Target: a maximum zone-centre phonon frequency without LO shift of 351.07 cm⁻¹, within 10.00 cm⁻¹, from a pool of 10 crystals that contain arsenic. Each run covers one candidate, using PW91 in GPAW.

Below, each candidate is listed with its volume per atom from earlier calculations.

| candidate | structure | volume per atom (Å³) |
|---|---|---|
| AlBAs2 | R3m | 18.68 |
| Al4SbAs3 | P-43m | 25.03 |
| Ga2AsP | R3m | 22.52 |
| Al2AsP | R3m | 22.14 |
| GaAs | wurtzite | 23.90 |
| Ga3As2P | Imm2 | 22.96 |
| GaInAsP | P3m1 | 25.11 |
| GaInAs2 | P-4m2 | 26.54 |
| BAs | wurtzite | 13.92 |
| GaInAsP | Pmm2 | 25.03 |

For crystals that contain arsenic, earlier results mostly pair a larger volume per atom with a lower maximum zone-centre phonon frequency without LO shift. Candidates are picked with this in mind.

Starting from GaAs, the calculated maximum zone-centre phonon frequency without LO shift is 258.42 cm⁻¹. Since the result falls short, the next pick has a smaller volume per atom: Ga2AsP at 22.52 Å³, yielding 344.80 cm⁻¹. With this result, the crystal that was looked for is found after two runs.